For MgCdW2O8 (P2), the strain along [001] under uniaxial stress is sought at which the density comes to 7.138 g/cm³ (within 0.004 g/cm³). Calculations with PBE in VASP were used for this. Calculations can be carried out at 0, +1.2, +2.4 and +3.6 % only.

A first calculation was made at 0 %, giving 7.161 g/cm³. The value so far is too high. Since stretching a crystal usually lowers its density, the next run uses +1.2 %, which gives 7.135 g/cm³.

With this, the tolerance is satisfied and the search was stopped. An interpolation between the calculated points places exactly 7.138 g/cm³ at roughly +1.06 %.